# Screening films that contain aluminium by band gap

A band gap of 0.887 eV, to within 0.070 eV, is wanted from among 11 films that contain aluminium. The band gap is worked out in GPAW with PBEsol, one crystal at a time. The mean nearest-neighbour distance of every candidate is already known from earlier calculations. The values are these.

```
candidate         crystal structure                    film  mean nearest-neighbour distance (Å)
Al2Ga(001)                     C2/c                  11.5 Å                               2.8503
Al3AsPN(11-20)                 P3m1                   3.7 Å                               2.0978
Al3NiCu2(10-10)               P-3m1                   3.6 Å                               2.4384
AlN(001)                  rock salt                   8.1 Å                               2.0158
AlCu(11-20)                       –  8 Å, Al at the surface                               2.4788
Na3AlGeSe(010)                 Ima2                  20.6 Å                               2.7510
BaAl4(100)                   I4/mmm                   6.8 Å                               2.8504
Sc3Al(111)               Cu3Au type                  10.1 Å                               3.0113
Al2CuRh(110)                 P4/mmm                   4.2 Å                               2.5506
Al2AsP(110)                       –   8 Å, P at the surface                               2.3747
Al3Ga2InAs6(010)                 Cm                   6.1 Å                               2.4685
```

For films that contain aluminium, earlier results link a larger mean nearest-neighbour distance with a smaller band gap in most cases. That trend steers the choice of candidate.

The search starts with BaAl4(100), whose band gap comes out at 0.000 eV.

The result falls short. Choosing a smaller mean nearest-neighbour distance leads to Al2CuRh(110) (2.5506 Å), which gives 0.000 eV.

Below the target, so the search moves to a smaller mean nearest-neighbour distance. Al3NiCu2(10-10), with 2.4384 Å, gives 0.000 eV.

That is too low, so next comes a crystal with a smaller mean nearest-neighbour distance: Al3AsPN(11-20), at 2.0978 Å. It gives 1.690 eV.

Linear estimate from the last two results: a mean nearest-neighbour distance of about 2.2596 Å. The closest remaining candidate is Al2AsP(110), at 2.3747 Å. It gives 1.147 eV.

The search ended without a match. The results so far and the rule guiding the search put the mean nearest-neighbour distance of the wanted crystal between 2.3747 Å and 2.4384 Å. No untried candidate falls in that range. The closest result was that of Al2AsP(110), at 1.147 eV.